## Finding the pressure that gives SiSn (P6_3mc) a set density

The pressure is sought at which the density of SiSn (P6_3mc) comes to 4.647 g/cm³ (tolerance 0.020 g/cm³). Method: CHGNet 0.3.0 in the chgnet package. Runs are possible only at 0, 2, 4, 6 and 8 GPa.

Start at 0 GPa, which gives 4.388 g/cm³. Because pressure raises the density, a value that is too low calls for 4 GPa. Result: 4.660 g/cm³.

This is within the tolerance of the target, so the search ends. Between the runs, an interpolation puts exactly 4.647 g/cm³ at about 3.81 GPa.